A crystal with a set effective hole mass, sought among crystals that contain yttrium

Sought: which of 12 crystals that contain yttrium has an effective hole mass of 0.767 mₑ, within 0.020 mₑ. The effective hole mass is calculated with PBE in FLEUR, one candidate at a time. The geometries used here come from an earlier relaxation with PBEsol.

Earlier calculations give the following values of band gap for the candidates.

```
candidate        band gap (eV)
YSc2InN4 (P4mm)           0.40
RbYS2 (R-3m)              2.27
Y2ScGaN4 (R3m)            0.58
YScGaN3 (P3m1)            0.80
YScAl2N4 (P2/m)           0.65
Y2ScInN4 (P4mm)           0.42
YAl2InN4 (Pmm2)           1.30
YAl2InO6 (R32)            2.38
Y2Se2S (P-6m2)            0.85
YClO (P4/nmm)             4.99
Y2ScGaN4 (R-3m)           0.58
YScGaN3 (Cmmm)            0.51
```

Earlier results for crystals that contain yttrium show that those with a larger band gap mostly have a larger effective hole mass. This was used to guide the choice.

1. For Y2ScGaN4 (R3m), taken first, the effective hole mass is 0.603 mₑ.
2. To bring the result up, YAl2InN4 is calculated next, with a larger band gap of 1.30 eV. It gives 0.402 mₑ.
3. Contrary to the rule of thumb, the value for YAl2InN4 lies further from the target. Evidently more than the band gap matters. The search proceeds. Since the last value falls short of the target, a candidate with a larger band gap is chosen. YClO (4.99 eV) gives 0.980 mₑ.
4. Too high. Next comes YAl2InO6, whose band gap is smaller (2.38 eV). Result: 0.766 mₑ.

This crystal is the one sought, and the search ends.